**A prescribed band gap for Fe6TeSe5 (R32) and the pressure required to reach it**

The following question is considered: at which pressure is a band gap of 0.653 eV obtained for Fe6TeSe5 (R32), within 0.004 eV? It is answered by calculations with r2SCAN in VASP 6.6.1. The settings open to calculation are restricted to 0, 2, 4 and 8 GPa.

The starting point is 0 GPa, for which 0.664 eV is found. A value that is too high was obtained in the first run, which used the end point of the range of settings. The remaining settings all lie on one side of it, and 2 GPa is taken next. It gives 0.652 eV. The tolerance is thereby met, and no further runs are needed.